**Among crystals of space group Amm2: which crystal has the shear modulus we need**

We look for a shear modulus of 22.2 GPa, within 4.0 GPa, among 10 crystals of space group Amm2. The shear modulus is calculated with SevenNet-0 in SevenNet 0.13.0, one candidate at a time. From earlier calculations, each candidate has a known volume per atom. The table collects them.

| candidate | volume per atom (Å³) |
|---|---|
| Al4As3P | 22.8 |
| Sc4ZrHfO10 | 13.8 |
| TiTa2N3 | 10.7 |
| Ga3InSb4 | 31.7 |
| Ca8BiSb3O2 | 26.3 |
| V2AsPO8 | 11.9 |
| ScTaPb2O6 | 14.2 |
| ZrHfS3O | 19.8 |
| CdSnP2 | 26.5 |
| ZrHfTi6N8 | 10.3 |

Earlier results give us a rule of thumb for crystals of space group Amm2. When the volume per atom is larger, the shear modulus is mostly lower. This guides which candidate we try. First up is Al4As3P, with a shear modulus of 36.7 GPa. Too high. The next candidate should have a larger volume per atom. We choose CdSnP2, whose volume per atom is 26.5 Å³, and get 12.8 GPa. From the last two results, a straight line points to a volume per atom of roughly 25.0 Å³. We take Ca8BiSb3O2, with 26.3 Å³, as the closest. It gives 22.2 GPa. The search is over after three runs: this crystal is the one we were looking for.